Screening crystals that contain carbon by minimum direct gap

The question here is which of 13 crystals that contain carbon has a minimum direct gap of 4.0 eV, within 0.2 eV. We calculate the minimum direct gap for one candidate at a time, using r2SCAN in GPAW.

For each candidate, the mean nearest-neighbour distance from earlier calculations is listed here.

| candidate | mean nearest-neighbour distance (Å) |
|---|---|
| GeSiC2 (R3m) | 1.774 |
| SrAs2C (R-3m) | 2.120 |
| CaCN2 (P6_3/mmc) | 1.536 |
| In4SeC2S (I-4) | 2.301 |
| K2CaC2O6 (R-3m) | 1.661 |
| Ge2SnC3 (P3m1) | 1.898 |
| Rb2PtC2 (P-3m1) | 2.164 |
| SrP2C (R-3m) | 2.012 |
| CO2 (P6_422) | 1.385 |
| Ba2Na2CS (P-6m2) | 2.825 |
| MgCdC2S6 (R-3) | 1.897 |
| NaCSN (R3m) | 1.635 |
| Y2H2C (I-4m2) | 2.206 |

In crystals that contain carbon, as earlier results show, the minimum direct gap mostly decreases as the mean nearest-neighbour distance becomes larger. This served as our guide in the search. First we calculate CO2 and obtain 7.2 eV. To bring the value down, we take SrP2C, which has a larger mean nearest-neighbour distance (2.012 Å). This gives 1.2 eV. A linear estimate from the last two results gives a mean nearest-neighbour distance of about 1.719 Å. The closest remaining candidate is GeSiC2, at 1.774 Å. It gives 2.4 eV. The next candidate is chosen with a straight line through the last two results, which meets the target at a mean nearest-neighbour distance of about 1.457 Å. This is closest to CaCN2 (1.536 Å), which gives 4.0 eV. This crystal therefore meets the requirement, which completes the search after four runs.